## Finding the biaxial strain in the (11-20) plane at which AlCuO2 (P6_3/mmc) has a desired band gap

Using the unnamed code with PBEsol, we searched for the biaxial strain in the (11-20) plane that brought the band gap of AlCuO2 (P6_3/mmc) to 1.971 eV, within a tolerance of 0.010 eV. Only the settings -3.6, -2.4, -1.2 and 0 % were available for the calculations.

The search began at -2.4 %, which gave 2.225 eV.

As the value lay above the target and its dependence on the setting was not yet known, a second point at 0 % was calculated. It gave 1.967 eV.

The target of 1.971 eV was thus met within the tolerance, and no further runs were made.

Interpolating between the runs gave about -0.04 % as the setting for exactly 1.971 eV.